For ZnCdTe2 (P3m1), the thickness of a film with (11-20) faces is to be found at which the electron affinity equals 3.490 eV within 0.009 eV. Runs are made with r2SCAN in VASP. Runs are limited to the following settings: 6.6, 8.8, 11 and 13.3 Å.

At 13.3 Å, a value of 3.570 eV is obtained.

The first run was made at an extreme of the available settings, and the value obtained was too high. Only the settings on one side therefore remain, and 8.8 Å is taken next. It gives 3.402 eV.

The target lies between the results at 8.8 Å and 13.3 Å, so 11 Å is tried next. It gives 3.490 eV.

The tolerance is met, and no further runs are needed. In all, three runs were made.